### Which of the crystals that contain sulfur reaches the wanted mean nearest-neighbour distance?

We search 9 crystals that contain sulfur for one with a mean nearest-neighbour distance of 2.0613 Å, within 0.0200 Å, and calculate each candidate in turn with PBE+D3 in SIESTA.

We start from the mean atomic mass, already known for all candidates:

```
candidate          mean atomic mass (u)
In8Te3Se3S2 (Pm)                    100
Cd2HgS3 (P6_3mc)                     87
Li4CS6O (P31m)                       21
Sb2SeSI2 (Pmc2_1)                   101
CsGaS2 (C2/c)                        67
Na3AsS4 (P-42_1c)                    34
SiS2 (Ibam)                          31
RbK5S6 (Amm2)                        39
ZnS (P6_3mc)                         49
```

Among crystals that contain sulfur, a higher mean atomic mass mostly goes with a larger mean nearest-neighbour distance, according to earlier results. This guides which candidate we try.

Our first calculation, for CsGaS2, yields 2.6618 Å. We need a lower result, so we take SiS2, with a lower mean atomic mass of 31 u. The calculation gives 2.1651 Å. Fitting a straight line to the last two results gives about 23 u for the mean atomic mass. The closest candidate left is Li4CS6O (21 u), which yields 2.0505 Å. This crystal meets the target of 2.0613 Å, so the search ends after three runs.